Tuning the maximum zone-centre phonon frequency without LO shift of Ga2AsP (R3m) by biaxial strain in the (0001) plane

At what biaxial strain in the (0001) plane does Ga2AsP (R3m) have a maximum zone-centre phonon frequency without LO shift of 348.1 cm⁻¹, to within 0.4 cm⁻¹? I find out with calculations in VASP, using PBEsol. Only the settings -1, 0, +1 and +2 % are open to calculation.

The run at 0 % comes first and gives 350.4 cm⁻¹. Too high. To find the direction I need a second point, and at +1 % I obtain 348.0 cm⁻¹. This meets the target of 348.1 cm⁻¹ within the tolerance, so no further run is needed.